**Adjusting strain along [0001] under uniaxial stress to reach a chosen minimum direct gap in Y2InN3 (P-3m1)**

The question was at which strain along [0001] under uniaxial stress the minimum direct gap of Y2InN3 (P-3m1) came to 0.788 eV, within 0.007 eV. This was answered by LDA calculations in VASP 6.6.1. The runs were limited to -2, -1, 0, +1 and +2 %. No other settings were possible.

Started at 0 %. Result: 0.756 eV. Since the value was too low and one run gave no direction, the next run was placed at +1 %. Result: 0.721 eV. The last two results, joined by a straight line, put the target near -0.9 %. The next run was at -1 %, the closest available, and gave 0.790 eV. This result was close enough to the target of 0.788 eV, within the tolerance, and the search was finished.